Finding the share of Cd replaced by Ga at which Cd2Pt (antifluorite) reaches a target volume per atom

The aim is the share of Cd replaced by Ga at which Cd2Pt (antifluorite) has a volume per atom of 17.34 Å³, to within 0.20 Å³. Calculations use PET-OMAD-S in UPET. Runs are restricted to 0, 25, 50, 75 and 100 %, and the search is confined to these settings.

Starting at 50 %, the result is 19.43 Å³. The value is too high. One run gives no direction, so the next run is at 75 %, giving 18.42 Å³.

The step helped but fell short. Further on, at 100 %, the result is 17.28 Å³. Since the result is within the tolerance, the search ends.

For reference, the runs described so far are listed below in the order of their execution.

| share replaced (%) | volume per atom (Å³) |
|---|---|
| 50 | 19.43 |
| 75 | 18.42 |
| 100 | 17.28 |